The question is which pressure brings the lattice parameter a of Si5GeN8 (R-3m) to 5.5414 Å, within 0.0020 Å. Runs with PBE in VASP are used to find it. Each calculation must use one of the settings 0, 1.5, 3 and 6 GPa. Settings outside this list are not available.

A first calculation is made at 6 GPa. It yields 5.5229 Å. The value obtained so far was too low. It is known that pressure usually shortens the lattice parameters. The next run therefore used 3 GPa, on the side this points to. It gave 5.5416 Å. The result meets the target of 5.5414 Å within the tolerance. No further run is needed, and the search ends after two runs.